I looked for a crystal among 9 crystals of space group R-3c whose density of states near the Fermi level is 1.026 states/eV per atom, allowing 0.020 states/eV per atom either way, using PBEsol in Quantum ESPRESSO on one candidate at a time.

For reference, here is the mean nearest-neighbour distance of every candidate from earlier calculations.

```
candidate,mean nearest-neighbour distance (Å)
Au2Br3,2.732
TiBiO3,2.085
Na2Br3,2.927
V2O3,1.948
Ti2O3,2.000
K2Br3,3.191
Li2Br3,2.581
NaS3N,1.912
LiBiSe3,2.525
```

In earlier results for crystals of space group R-3c, the mean nearest-neighbour distance and the density of states near the Fermi level mostly rise together, with a larger mean nearest-neighbour distance usually meaning a higher density of states near the Fermi level. This guides my choice.

For LiBiSe3, the first candidate, I get 0.510 states/eV per atom.

Too low, so I move to a larger mean nearest-neighbour distance and pick Na2Br3 (2.927 Å). The result is 0.835 states/eV per atom.

Going by a straight line through the last two results, the target lies near a mean nearest-neighbour distance of 3.163 Å. The closest remaining candidate is K2Br3, at 3.191 Å, which gives 1.014 states/eV per atom.

This crystal meets the target within the tolerance, and I stopped after three runs.